**Finding the strain along [001] under uniaxial stress that gives Ta3NbRu4 (I4/mmm) a chosen mean nearest-neighbour distance**

Our goal is a mean nearest-neighbour distance of 2.7311 Å for Ta3NbRu4 (I4/mmm), within 0.0007 Å, and the setting we can change is the strain along [001] under uniaxial stress. We find it by running PBE calculations in VASP. Only the following settings are open to us for calculations: 0, +1.2, +2.4 and +3.6 %. Any answer must come from one of these.

The first run, at +3.6 %, gives 2.7407 Å. Let us use what we know from physics. The current value is too high, and stretching a crystal usually moves its atoms apart. That points us toward +2.4 %, and the calculation gives 2.7357 Å. A linear estimate from the last two runs puts the target at about +1.3 %. The nearest setting we can use is +1.2 %, which gives 2.7307 Å. This is within the tolerance, so we stop. In total the search needed three runs.